At which strain along [100] under uniaxial stress does the band gap of MgZnCd2Se4 (Amm2) equal 1.897 eV, within 0.006 eV? Calculations with HSE06@PBE in GPAW settle it. Before these calculations, the structures had been relaxed with PBEsol. Settings are fixed in advance. They are -3.6, -2.4, -1.2 and 0 %, and runs are possible at these only.

The first run is at 0 %. It gives 1.973 eV.

No setting lies past the one used first. That first value was too high. The search can therefore move in one direction only. It moves to -1.2 %, which gives 1.939 eV.

The last two runs suggest, on a straight line, a setting of about -2.7 %. The nearest available one is -2.4 %. At -2.4 %, the value is 1.897 eV.

This is within the tolerance. The search ends.

The runs above are summarized in the table below. They are listed in the sequence in which they were run.

| strain (%) | band gap (eV) |
|---|---|
| 0 | 1.973 |
| -1.2 | 1.939 |
| -2.4 | 1.897 |